### Finding the strain along [0001] under uniaxial stress that gives ZrGe2N4 (R3m) the wanted band gap

We seek the strain along [0001] under uniaxial stress at which ZrGe2N4 (R3m) attains a band gap of 1.07 eV to within 0.02 eV, determining it through rSCAN calculations in VASP. All crystals were first relaxed at the PBEsol level, and these structures were then used throughout. Only the settings -1.5, 0, +1.5 and +3 % are accessible to the calculations, which restricts the comparison to these points.

At 0 %, the initial calculation yields 1.31 eV.

The result exceeds the target, but one run alone does not reveal which way to move, so a further calculation at +1.5 % follows and gives 1.19 eV.

Linear estimation from the two most recent results places the target near +3.0 %. The closest setting on offer is +3 %, where the result is 1.08 eV.

This lies within the tolerance, and the search ended there.